We looked for a crystal among 11 crystals that contain vanadium whose mean nearest-neighbour distance is 2.694 Å, with a tolerance of 0.030 Å. Each candidate was calculated in turn with r2SCAN in VASP.

For every candidate the mean atomic mass is already known, and we list it here.

| candidate | structure | mean atomic mass (u) |
|---|---|---|
| V2WP3 | P-62c | 63 |
| V2SiC | R-3m | 35 |
| TiTaVC3 | I4mm | 53 |
| Nb2VN3 | C2/m | 46 |
| TaVO5 | I4mm | 45 |
| V2SeS | Imm2 | 53 |
| TaVRu2O8 | Cmm2 | 47 |
| K6NbVSe8 | R3 | 63 |
| TiVB2 | Amm2 | 30 |
| VPt | P4/mmm | 123 |
| V2SiP2S2 | P-6m2 | 37 |

For crystals that contain vanadium, a higher mean atomic mass usually goes along with a larger mean nearest-neighbour distance, based on earlier results. This helped us choose the next candidate.

We started with V2SiC, which gives 2.165 Å. This is too low, so next we tried a crystal with a higher mean atomic mass: V2WP3, whose mean atomic mass is 63 u. It gives 2.402 Å. This is lower than we want, so we went to VPt, whose mean atomic mass of 123 u is higher. We get 2.686 Å. Since this is within the tolerance of the target, we can stop here.